Which of 11 aluminium-doped crystals has a change in volume per atom of 0.737 %, within 0.080 %? The change in volume per atom is calculated with HISS in the unnamed plane-wave code for one candidate at a time. For each candidate, the distance to the site's neighbours is known from earlier calculations and is given below.

```
candidate   crystal structure                      defect  mean distance to neighbours (Å)
W                         bcc  Al-doped, cell of 32 atoms                           2.7575
W2B                    I4/mcm  Al-doped, cell of 24 atoms                           2.4451
YSi2                 I4_1/amd  Al-doped, cell of 30 atoms                           2.3847
Nb                        bcc  Al-doped, cell of 32 atoms                           2.8548
Ti10Si3Ge3              P-62m  Al-doped, cell of 32 atoms                           2.7443
CdSiSnO5                 C2/c  Al-doped, cell of 32 atoms                           1.7423
In4CdP4S                  R3m  Al-doped, cell of 40 atoms                           2.4031
Ti5Si3               P6_3/mcm  Al-doped, cell of 48 atoms                           2.7236
MgIn7                   Fm-3m  Al-doped, cell of 32 atoms                           3.2734
BaSi2                  P4_332  Al-doped, cell of 48 atoms                           2.5052
Nb3In                   Pm-3n  Al-doped, cell of 32 atoms                           2.8670
```

Among aluminium-doped crystals, a larger distance to the site's neighbours mostly goes with a smaller value of change in volume per atom, according to earlier results. The search makes use of this. For Al-doped Nb3In, the first candidate, the calculation gives -0.752 %. The result lies below the target. The search therefore moves to Al-doped YSi2, whose distance to the site's neighbours is smaller at 2.3847 Å, and obtains 0.725 %. This crystal fulfils the condition, which concludes the search.